Goal: find the strain along [010] under uniaxial stress at which Zn4Te3S (Cm) has a minimum direct gap of 1.47 eV within 0.01 eV, using HSE06@PBE calculations in GPAW 26.7.0. All crystal structures had been relaxed with PBEsol before these calculations. Runs are possible only at 0, +1, +2 and +3 %.

The search begins at +2 %, with a result of 1.44 eV. One point cannot show which way raises the value, so a second run is made at +3 %: 1.40 eV. Drawing a straight line through the last two points puts the target near +1.2 %, so +1 % comes next and gives 1.47 eV. This falls within the tolerance, so the search for 1.47 eV ends with three runs.